Searching crystals that contain gallium for a target band gap

Using optB88-vdW in SIESTA 5.4.2, we calculate the band gap of 12 crystals that contain gallium one at a time until one lies within 0.05 eV of 0.33 eV. The following table gives the mean nearest-neighbour distance of the candidates, taken from earlier calculations.

```
candidate	mean nearest-neighbour distance (Å)
AlGaIn4N6 (P3m1)	2.064
AlGa2As3 (P3m1)	2.498
Li2GaIr (F-43m)	2.605
Li2GaPd (F-43m)	2.652
YAlGaN3 (C2/m)	2.142
Al2GaAs3 (P3m1)	2.495
Ga2TeSe (Cm)	2.541
GaSe (R3m)	2.498
GaInSe2 (P-6m2)	2.594
Ga4Te2SeS (P3m1)	2.534
GaPt5P (P4/mmm)	2.563
AlGa2P3 (P3m1)	2.399
```

Earlier results for crystals that contain gallium suggest a rule. Those with a larger mean nearest-neighbour distance mostly show a smaller band gap, and this steers the choice.

1. For AlGa2P3, the first candidate, the calculation gives 1.37 eV.
2. The value is too high. Li2GaPd, with a larger mean nearest-neighbour distance of 2.652 Å, comes next and gives 0.00 eV.
3. A straight line through the last two results puts the target at a mean nearest-neighbour distance of about 2.591 Å. Of those left, GaInSe2 comes nearest (2.594 Å), and it gives 0.17 eV.
4. Drawing a straight line through the last two results gives a mean nearest-neighbour distance of about 2.539 Å for the target. Next, then, is Ga2TeSe (2.541 Å), with 0.36 eV.

This crystal is the one that was looked for, and the search ends.